# Searching crystals of space group F222 for a given phonon-limited resistivity at 300 K

Among 12 crystals of space group F222, I look for one with a phonon-limited resistivity at 300 K of 23.2 μΩ cm, allowing 0.8 μΩ cm either way. Each candidate is calculated separately with PBEsol in the unnamed code.

For each candidate, the Drude plasma energy is known from earlier calculations and is given here.

| candidate | Drude plasma energy (eV) |
|---|---|
| TaSiGe | 4.1 |
| TiNbSi4 | 4.2 |
| TiTaSi2Ge2 | 4.2 |
| ZrTiSi4 | 5.2 |
| TiMoSi2Ge2 | 3.5 |
| TiWSi4 | 3.5 |
| TiMoSi4 | 3.3 |
| TiNbSi2Ge2 | 4.2 |
| TiSiGe | 5.0 |
| TiVSi2Ge2 | 3.8 |
| HfTiSi2Ge2 | 5.3 |
| TiVSi4 | 3.8 |

Among crystals of space group F222, a higher Drude plasma energy mostly goes with a lower phonon-limited resistivity at 300 K, as earlier results show. This tells me which candidate to try.

For TiVSi2Ge2, the first crystal I calculate, the result is 16.4 μΩ cm. The result lies below the target. Next I take TiMoSi4, with a lower Drude plasma energy of 3.3 eV, and obtain 23.9 μΩ cm. That matches the target of 23.2 μΩ cm, and I stop after two runs.